For W3MoSe6S2 (single layer), the biaxial strain in its plane is varied until the effective electron mass comes to 0.35 mₑ, within 0.02 mₑ. The calculations use PBE in GPAW. Before these calculations, all structures were relaxed with PBEsol. The available settings are -1, 0, +1 and +2 %, and runs at any other setting are not possible.

Starting at +1 % gives 0.40 mₑ.
Since one run cannot show the direction, and the value is above the target, the next run is at +2 %. It yields 0.36 mₑ.
This is within the tolerance, and the search ends after two runs.